At which biaxial strain in the (001) plane does the effective electron mass of Li2TeO3 (C2/c) reach 1.62 mₑ, within 0.02 mₑ? I answer this with PBE+D3(BJ) calculations in VASP 6.6.1. Runs are possible at -3.6, -2.4, -1.2 and 0 %, and at no settings outside this list.

The first run, at −3.6 %, gives 1.27 mₑ. Because the first run, at the end of the range, gave a value that was too low, I could only move in one direction. I chose −1.2 % and obtained 1.48 mₑ. From the last two runs, a linear estimate gives roughly +0.4 %. I use 0 %, as close as the settings allow, and get 1.61 mₑ. That is within the tolerance, so the search stops here.

For reference, here are all the runs from this workflow in the order in which they were carried out.

```
strain (%)	electron mass (mₑ)
-3.6	1.27
-1.2	1.48
0	1.61
```